## Selection of a crystal from zirconium-doped crystals that contain nitrogen by its change in volume per atom

Among 15 zirconium-doped crystals that contain nitrogen, a crystal with a change in volume per atom of 0.6 %, within 0.1 %, is sought. Calculations with PBEsol in the unnamed plane-wave code are carried out for one candidate after another.

Values of the distance to the site's neighbours from earlier calculations are given below for all candidates.

| candidate | crystal structure | defect | mean distance to neighbours (Å) |
|---|---|---|---|
| Ti2InN | P6_3/mmc | Zr-doped, cell of 32 atoms | 2.200 |
| MoN | P6_3mc | Zr-doped, cell of 32 atoms | 2.222 |
| WMo3N4 | Cm | Zr-doped, cell of 32 atoms | 2.226 |
| Hf3Ti3C2N4 | Cm | Zr-doped, cell of 36 atoms | 2.244 |
| Ta5NbN6 | Cm | Zr-doped, cell of 24 atoms | 2.209 |
| Hf4TiN5 | I4/mmm | Zr-doped, cell of 50 atoms | 2.250 |
| TaNO | P2_1/c | Zr-doped, cell of 24 atoms | 2.167 |
| WN | WC type | Zr-doped, cell of 36 atoms | 2.230 |
| Ti2N | I4_1/amd | Zr-doped, cell of 30 atoms | 2.177 |
| NbN | WC type | Zr-doped, cell of 36 atoms | 2.259 |
| Mg2TaN3 | C2/m | Zr-doped, cell of 36 atoms | 2.179 |
| ScAl2InN4 | I-4 | Zr-doped, cell of 32 atoms | 2.083 |
| HfNbCN | R3m | Zr-doped, cell of 28 atoms | 2.264 |
| ScCu2N2Cl | P-6m2 | Zr-doped, cell of 24 atoms | 2.236 |
| Hf8CN4 | R-3m | Zr-doped, cell of 52 atoms | 2.262 |

The choice was guided by earlier results for zirconium-doped crystals that contain nitrogen, in which the change in volume per atom is mostly smaller where the distance to the site's neighbours is larger.

First, Zr-doped Hf8CN4 is calculated, giving a change in volume per atom of 0.1 %. A crystal with a smaller distance to the site's neighbours is required, as the last value is too low. Zr-doped Ta5NbN6, whose distance to the site's neighbours is 2.209 Å, yields 1.1 %. A straight line through the last two results puts the target at a distance to the site's neighbours of about 2.236 Å. Of the remaining candidates, Zr-doped ScCu2N2Cl comes closest (2.236 Å), and it gives 0.9 %. A crystal with a larger distance to the site's neighbours is required, as the last value is too high. Zr-doped NbN, whose distance to the site's neighbours is 2.259 Å, yields 0.6 %. The target of 0.6 % is matched within the tolerance by this crystal, and the search was closed after four runs.